Candidates: 9 crystals of space group P4/nmm that contain oxygen. Target band gap: 3.3 eV, within 0.1 eV. Method: r2SCAN in VASP, one candidate at a time. The structures were relaxed beforehand with PBEsol.

The mean atomic mass of all candidates is already at hand:

| candidate | mean atomic mass (u) |
|---|---|
| NaLaMoO5 | 42.2 |
| LuFePO | 69.4 |
| NdBrO | 80.0 |
| Sb2PClO | 65.2 |
| Bi2Se2O | 118.4 |
| NbAsO5 | 35.4 |
| BiClO | 86.8 |
| SmClO | 67.3 |
| BaSrHfSnO6 | 61.8 |

The choice is guided by earlier results for crystals of space group P4/nmm that contain oxygen. There, a higher mean atomic mass usually means a smaller band gap.

First up: NdBrO, with a calculated band gap of 0.0 eV.

The result falls short of the target. So the search moves to a lower mean atomic mass, picking NaLaMoO5 (42.2 u). The result is 3.3 eV.

This is the crystal sought. The search ends after two runs.